Which thickness of a film with (10-10) faces brings TaN (NiAs type) to the set density of states near the Fermi level

Target: a density of states near the Fermi level of 0.286 states/eV per atom for TaN (NiAs type), within 0.010 states/eV per atom, to be reached by adjusting the thickness of a film with (10-10) faces. Runs use PBEsol in VASP 6.6.1. Calculations are available at 5, 7.5, 10 and 12.5 Å and at no other settings.

Run one is at 10 Å and gives 0.372 states/eV per atom.

That is too high, and one run does not show which way to go, so a second run is made at 12.5 Å. It gives 0.291 states/eV per atom.

This is within the tolerance, so the search ends.